Which of 9 cadmium-doped crystals has a substitution energy of 0.691 eV within 0.060 eV? Substitution energy is calculated one candidate at a time with SevenNet-l3i5 in SevenNet. Earlier calculations give the distance to the site's neighbours of each candidate:

| candidate | crystal structure | defect | mean distance to neighbours (Å) |
|---|---|---|---|
| ZnGeAs2 | I-42d | Cd-doped, cell of 32 atoms | 2.63 |
| In2Au3Pd6Bi | I4/mmm | Cd-doped, cell of 24 atoms | 3.02 |
| Mg3H3N | Pm-3m | Cd-doped, cell of 28 atoms | 2.21 |
| SrCu2Sb2 | Cmme | Cd-doped, cell of 30 atoms | 2.79 |
| Ni2AuSn | P4/mmm | Cd-doped, cell of 32 atoms | 2.81 |
| ZnPd6Pb | P4/mmm | Cd-doped, cell of 32 atoms | 2.86 |
| SrAgAs | P6_3/mmc | Cd-doped, cell of 24 atoms | 2.67 |
| ZnAl2Se4 | I-4 | Cd-doped, cell of 35 atoms | 2.65 |
| Al4Ga3P7 | R3m | Cd-doped, cell of 42 atoms | 2.55 |

Among cadmium-doped crystals, those with a larger distance to the site's neighbours have mostly had a lower substitution energy in earlier results, which guides the search.

The first candidate, Cd-doped In2Au3Pd6Bi, gives −0.135 eV. Since the target is undershot, the next candidate is Cd-doped SrCu2Sb2, whose distance to the site's neighbours is smaller at 2.79 Å, and it returns 0.703 eV. This crystal is the one looked for, and the search ends here.